For AlGa3O6 (R3), the strain along [1-100] under uniaxial stress was varied to bring the uniaxial stress to 3.1 GPa, within 0.7 GPa. Each run was a MACE-MPA-0+D3(BJ) calculation in MACE 0.3.16. Calculations could be done only for the settings -2.4, -1.2, +1.2 and +2.4 %, and no values between or beyond these were available.

The first run, at +2.4 %, gave 6.7 GPa. At this point the value was too high. From physics, more stretching needs more tensile stress. Following this, +1.2 % was run next and gave 3.5 GPa. This met the target of 3.1 GPa within the tolerance, so the search was complete.